I searched 14 crystals of two elements for a volume per atom of 14.17 Å³, allowing 1.00 Å³ either way, calculating one candidate at a time with RPBE+D4 in VASP.

Each candidate is listed below with its mean atomic mass, known in advance.

| candidate | mean atomic mass (u) |
|---|---|
| NiO (rock salt) | 37 |
| CO2 (I-42d) | 15 |
| TiC (rock salt) | 30 |
| CdTe (zinc blende) | 120 |
| BAs (P4/mmm) | 43 |
| Ta2N (CdI2 type) | 125 |
| NaCl (rock salt) | 29 |
| PbTe (rock salt) | 167 |
| MgB2 (P6/mmm) | 15 |
| Nb2N (P-3m1) | 67 |
| ZnSe (zinc blende) | 72 |
| GaSb (zinc blende) | 96 |
| TiAl (CsCl type) | 37 |
| TaN (NiAs type) | 97 |

For crystals of two elements, the earlier data suggest a pattern: the mean atomic mass and the volume per atom mostly rise together. So when I needed a larger volume per atom, I looked at candidates with a higher mean atomic mass.

First I calculated CdTe and got 34.67 Å³. The value lies above the target, so I went on to CO2, whose mean atomic mass is lower (15 u). It gave 7.72 Å³. To bring the value up, I turned to a crystal with a higher mean atomic mass. That was BAs, at 43 u, which gave 12.28 Å³. A straight line through the last two results puts the target at a mean atomic mass of about 55 u. Of the candidates left, Nb2N comes nearest with 67 u, and it gave 13.52 Å³. The value is close enough to 14.17 Å³, so this crystal is the one I wanted, found after four runs.